## Matching a target band gap across crystals of space group Cmcm that contain sulfur

Among 12 crystals of space group Cmcm that contain sulfur, we look for one with a band gap of 1.1 eV within 0.1 eV. r2SCAN calculations in VASP handle one candidate after the other.

Earlier calculations give the formation energy of each candidate, listed below.

| candidate | formation energy (eV/atom) |
|---|---|
| MnSO4 | -1.7814 |
| SrNiS2O | -1.2958 |
| CsYHgS3 | -1.5206 |
| TaAgS3 | -0.8018 |
| MgSO4 | -2.1531 |
| BaZnSO | -2.0749 |
| CsCuS2 | -0.7119 |
| CsRbPt3S4 | -0.8803 |
| CaSe4S | -0.5484 |
| SrPdS2O | -1.1516 |
| ThCuAgS3 | -1.1790 |
| SrNiSO2 | -1.5325 |

For crystals of space group Cmcm that contain sulfur, earlier results link a higher formation energy to a smaller band gap in most cases, and the choice of the next candidate follows this trend.

CsYHgS3 comes first and gives a band gap of 2.4 eV. Since the value is too high, we move to a higher formation energy and calculate ThCuAgS3 (-1.1790 eV/atom), which yields 2.1 eV. That is too high, so the next candidate has a higher formation energy: CsRbPt3S4, at -0.8803 eV/atom. It gives 1.7 eV. Too high, so we choose CsCuS2, whose formation energy is higher at -0.7119 eV/atom. Its result is 1.1 eV. This crystal meets the target, and the search ends.